For LaYO3 (P3m1), we vary the biaxial strain in the (0001) plane and calculate the volume per atom with PET-MAD-S 1.6 in UPET 0.3.1 until it meets 15.093 Å³, within 0.020 Å³. The available runs cover 0, +1, +2 and +3 % and no other settings.

Starting at +2 %, the calculation gives 15.212 Å³. The value so far is too high. Since stretching a crystal usually gives it more volume, the search moves to 0 %, which gives 14.980 Å³. A straight line through the last two runs reaches the target at about +1.0 %. The nearest available setting is +1 %, which gives 15.096 Å³. With the result inside the tolerance around the target of 15.093 Å³, the search finishes after three runs.